## Strain along [110] under uniaxial stress as a control parameter for the transverse strain of RuSi (CsCl type)

The aim was to identify the strain along [110] under uniaxial stress at which RuSi (CsCl type) has a transverse strain of −0.530 %, within 0.050 %. To this end, PBE calculations were carried out with CP2K 2026.2. No runs are possible at settings other than -1.5, -0.75, +0.75 and +1.5 %.

A first run at −1.5 % gave 0.560 %. The value obtained so far was too high. Since a crystal that is stretched in one direction usually shrinks across it, the search moved to +0.75 %, which gave −0.271 %. A linear estimate based on the last two results places the target near +1.45 %. The closest available setting is +1.5 %, at which −0.519 % was obtained. The target of −0.530 % is thus met within the tolerance, and the search was concluded after three runs.